Finding the share of Ta replaced by Nb for a target formation energy in TaCr2 (P6_3/mmc)

We look for the share of Ta replaced by Nb at which TaCr2 (P6_3/mmc) has a formation energy of −0.122 eV/atom. A deviation of up to 0.004 eV/atom is accepted. The calculations use MACE-MPA-0 in MACE. The only settings that can be computed are 0, 25, 50, 75 and 100 %.

The first run is at 100 %. It gives −0.032 eV/atom. With the starting setting at the edge of what is available and its result above the target, the search can only proceed in one direction. It moves to 50 %, where the calculation returns −0.073 eV/atom.

The last step moved toward the target but fell short. So the next setting is 25 %, further along. The result is −0.096 eV/atom. The last step helped but did not go far enough. The next run, at 0 %, goes further. It gives −0.120 eV/atom. This is within the tolerance of the target. The search stops here.